## Search over biaxial strain in the (001) plane for a target strain normal to the plane in CoB (Pnma)

This search looks for the biaxial strain in the (001) plane that brings the strain normal to the plane of CoB (Pnma) to 0.53 % within 0.10 %. All runs use PET-MAD-S 1.6 in UPET 0.3.1. Only the settings -1.6, -0.8, +0.8 and +1.6 % were available for the runs.

The search begins at +1.6 %, with a result of −1.10 %. It is known that a crystal that is stretched in a plane usually gets thinner across it. With the current value too low, this points to +0.8 %, and the result there is −0.56 %. The last two runs, joined by a straight line, point to about −0.81 %. The run is made at −0.8 %, the nearest available setting, with a result of 0.58 %. With this value inside the tolerance, the search stops after three runs.